Which of 11 crystals of two elements has a Debye temperature of 405.7 K, within 9.0 K? The Debye temperature is calculated with PET-OMat-S in UPET, one candidate at a time.

For each candidate, the volume per atom from earlier calculations is as follows:

```
candidate,structure,volume per atom (Å³)
Pd2Ir7,P-31m,14.653
PdPt3,Pmmm,15.504
NbMo3,Fm-3m,16.334
TaNb2,cubic Laves,18.899
ZrO2,I4_1/amd,14.592
NbW6,C2/m,16.421
MnRh,CsCl type,13.902
Ge3Pb,C2/m,28.486
NbRu3,Cu3Au type,14.836
FeCo3,Cu3Au type,11.062
Co4W,I4/m,11.554
```

Earlier results for crystals of two elements show that a larger volume per atom mostly goes with a lower Debye temperature. This guides the choice.

1. Candidate one is NbRu3, at 435.5 K.
2. The value exceeds the target, which points to a larger volume per atom. NbMo3, with 16.334 Å³, gives 405.9 K.

That matches the target of 405.7 K, so this is the crystal sought. The search ends after two runs.